The biaxial strain in the (001) plane is sought at which FeAsS (P2_1/c) has a mean nearest-neighbour distance of 2.1967 Å, within 0.0020 Å, using calculations with PBEsol in the unnamed code. No settings other than -2.25, -1.5, -0.75 and 0 % were accessible to the calculations.

The search starts at 0 %, which gives 2.2219 Å. The value so far is too high. Since stretching a crystal usually moves its atoms apart, the next setting is -1.5 %, which gives 2.1973 Å. The result meets the target of 2.1967 Å within the tolerance, so the search stops here.